Tuning the band gap of LiNbO3 (R-3) by varying the thickness of a film with (10-11) faces

The task is to find the thickness of a film with (10-11) faces that gives LiNbO3 (R-3) a band gap of 3.69 eV within 0.01 eV. Each run is a PBE calculation in Quantum ESPRESSO. Calculations can only be done at 4.3, 8.7, 13 and 17.3 Å.

Starting at 17.3 Å, the result is 3.71 eV.

The opening run was at the limit of the settings and gave too high a value. All other settings are therefore on the same side, and 13 Å came next. It returned 3.69 eV.

This is close enough to 3.69 eV, and the search ends after two runs.